The biaxial strain in the (001) plane at which Co (fcc) attains a chosen strain normal to the plane

Here the question is at which biaxial strain in the (001) plane the strain normal to the plane of Co (fcc) comes to −3.058 % (within 0.300 %). Calculations with PBE in GPAW provide the answer. Runs are available at -2.4, -1.2, +1.2 and +2.4 % and at no other settings.

At +1.2 %, the starting point, the result is −1.448 %.
The value so far is too high. Since a crystal that is stretched in a plane usually gets thinner across it, the next run moved to +2.4 %, which gave −3.014 %.
That result lies within the tolerance, and no further runs were needed. The search took two runs in total.